**Biaxial strain in its plane needed for a given band gap in Sb2Te2Se (single layer)**

At which biaxial strain in its plane does Sb2Te2Se (single layer) reach a band gap of 0.787 eV, within 0.010 eV? Runs with PBE in Quantum ESPRESSO answer this. All structures were relaxed with PBEsol before these calculations. The available settings are 0, +0.75, +1.5 and +2.25 %, and no others can be run.

The first calculation, at 0 %, returns 0.864 eV. Starting at an end of the range gave a value that was too high. That leaves settings on one side only. The next run uses +0.75 % and gives 0.792 eV. Close enough to the target of 0.787 eV. Search finished.